Among 11 crystals that contain aluminium, we searched for one with a minimum direct gap of 1.476 eV, within 0.200 eV, calculating the minimum direct gap with r2SCAN+D4 in VASP 6.6.1 for one candidate at a time.

For each candidate, the mean nearest-neighbour distance had been obtained in earlier calculations. These values are shown below.

```
candidate	structure	mean nearest-neighbour distance (Å)
AlN	wurtzite	1.8821
Al2CuAgO4	P-6m2	1.9124
AlSb	wurtzite	2.6656
Al2GaInSb4	P-4m2	2.6850
Al2AgAuO4	P-6m2	1.9610
InAlSb2	P3m1	2.7100
AlGa2P3	P3m1	2.3533
Al5GaAs5P	Cm	2.4208
AlB2AsP2	I-4m2	2.0826
AlNO4	I-4	1.4378
AlGa2As3	P3m1	2.4454
```

Among crystals that contain aluminium, a larger mean nearest-neighbour distance had mostly gone with a smaller minimum direct gap in earlier results, and this was used to select the next candidate.

We began with Al5GaAs5P, which gave 2.064 eV.

As the result was too high, AlGa2As3 followed, with a larger mean nearest-neighbour distance of 2.4454 Å. It gave 1.318 eV.

The result met the target of 1.476 eV within the tolerance, and this crystal was taken as the one sought.